Finding a crystal with a set substitution energy among point defects in crystals that contain ruthenium

Which of 12 point defects in crystals that contain ruthenium has a substitution energy of 1.5 eV, within 0.1 eV? The search answers this by calculating one candidate at a time with PET-OMAD-S in UPET. Previous calculations provide the change in volume per atom of all candidates. The table below lists them.

```
candidate   crystal structure                      defect  change in volume (%)
LaRu2P2                I4/mmm  Sr-doped, cell of 25 atoms                 0.751
Ru2B3                P6_3/mmc  Al-doped, cell of 40 atoms                 2.490
YAlRu3Si                P-6m2  Sc-doped, cell of 36 atoms                -0.601
LaRu3B2                P6/mmm  Cl-doped, cell of 36 atoms                 1.668
AlRu                CsCl type  Si-doped, cell of 32 atoms                -0.562
Al4Ni2AgRu             P4/mmm  Cu-doped, cell of 32 atoms                -1.405
NiIr2RuSi8               Cmmm  Ga-doped, cell of 24 atoms                 1.446
Al3CoNiRu                P3m1  Si-doped, cell of 36 atoms                -0.438
RuSi                CsCl type  Ga-doped, cell of 32 atoms                 0.377
TiRuGe                 P4/nmm  Zn-doped, cell of 24 atoms                 0.099
Ru4AsP                   P4mm  Zn-doped, cell of 24 atoms                -0.420
VRuCN                    P3m1  Sb-doped, cell of 32 atoms                 3.404
```

Among point defects in crystals that contain ruthenium, a larger change in volume per atom mostly goes with a higher substitution energy. The search uses this to pick candidates.

Cu-doped Al4Ni2AgRu is calculated first. It gives -0.6 eV. The result is too low. So the search turns to a larger change in volume per atom. The choice is Zn-doped TiRuGe, at 0.099 %. Its result is 1.5 eV. The result matches the target of 1.5 eV within the tolerance. The search ends with this crystal.